# Finding the biaxial strain in the (100) plane at which NaHO (Cmcm) reaches a target volume per atom

At which biaxial strain in the (100) plane does the volume per atom of NaHO (Cmcm) come to 10.950 Å³, within 0.030 Å³? This is determined with PBE in the unnamed plane-wave code. Runs exist for -3.6, -2.4, -1.2 and 0 % and for no other setting.

At 0 %, the first run yields 11.368 Å³. The value so far is too high. Since stretching a crystal usually gives it more volume, the next setting is −1.2 %, which gives 11.158 Å³. A linear estimate from the last two runs puts the target at about −2.4 %. The nearest setting available is −2.4 %, which gives 10.944 Å³. The result matches the target of 10.950 Å³ within tolerance, and no further runs are needed.